Locating a specified density among crystals that contain oxygen

Which of 12 crystals that contain oxygen has a density of 5.9 g/cm³ within 0.2 g/cm³? Candidates are calculated one at a time with AM05 in VASP. For guidance, the already known mean atomic mass of the candidates is tabulated below.

| candidate | structure | mean atomic mass (u) |
|---|---|---|
| CaLa2MnO6 | R-3 | 46.9 |
| SiO2 | I-42d | 20.0 |
| LiZr2BiO6 | P4/mmm | 49.4 |
| TiO2 | P6_3/mmc | 26.6 |
| K2BaGeO4 | I-4 | 44.0 |
| TiGe2SnO6 | P4/mmm | 40.8 |
| YAlO3 | cubic perovskite | 32.8 |
| NbAlCO | P3m1 | 37.0 |
| In2SiGeO7 | Cm | 40.2 |
| Zn3HgO4 | P3m1 | 57.6 |
| SnSe2O6 | Pa-3 | 41.4 |
| HfTiGe2O6 | Fm-3m | 46.8 |

Earlier results for crystals that contain oxygen show that a higher mean atomic mass mostly goes with a higher density. This guides the choice among crystals that contain oxygen.

First run: TiO2, giving 1.8 g/cm³. The last value is too low. Moving to a higher mean atomic mass, the next candidate is LiZr2BiO6, with 49.4 u. It gives 6.0 g/cm³. This crystal meets the target of 5.9 g/cm³ within tolerance. The search ends after two runs.